This brief records a search among 12 crystals of space group Pmm2 for a minimum direct gap of 1.47 eV (tolerance 0.10 eV). Each candidate is calculated in turn with GPAW at the PBE level. The geometries were not optimised in these runs but taken from relaxations performed with PBEsol.

Known values of mean atomic mass for the candidates are listed in the following table.

\begin{tabular}{lr}
\hline
candidate & mean atomic mass (u) \\
\hline
MgZnHg2Se4 & 100.84 \\
GaIn3AsP3 & 72.75 \\
BaSrZr2O6 & 50.34 \\
Zr3TiO8 & 37.46 \\
Ba3MgSn4O12 & 55.16 \\
Ti2AlAuO6 & 41.57 \\
MgZnHg2Te4 & 125.16 \\
SrCaHf2O6 & 58.07 \\
Ba2ZrTiO6 & 50.97 \\
MgZnHg2S4 & 77.39 \\
HfWO5 & 63.19 \\
Na2TaNbO6 & 41.58 \\
\hline
\end{tabular}

In earlier results for crystals of space group Pmm2, the mean atomic mass and the minimum direct gap mostly move in opposite directions, so that a higher mean atomic mass tends to accompany a smaller minimum direct gap. This informs the choice of candidate.

1. The first candidate is Na2TaNbO6, with a minimum direct gap of 2.19 eV.
2. The last value being too high, Ba3MgSn4O12 follows, with a higher mean atomic mass of 55.16 u. It returns 1.37 eV.

This is the crystal that was sought, and the search ends here.